Biaxial strain in the (0001) plane as a means of setting the mean nearest-neighbour distance of Zr2Al4C5 (R-3m)

For Zr2Al4C5 (R-3m), the question is which biaxial strain in the (0001) plane brings the mean nearest-neighbour distance to 2.106 Å, within 0.001 Å. This is answered by calculations with PET-MAD-S 1.6 in UPET 0.3.1. Runs are limited to -1.5, -0.75, 0, +0.75 and +1.5 %, and no intermediate settings are available.

We begin at 0 %, which gives 2.093 Å. Physically, stretching a crystal usually moves its atoms apart. As the value so far is too low, the next run was made with +1.5 %, which yields 2.106 Å. The result is within the tolerance of the target value, so no further runs are needed.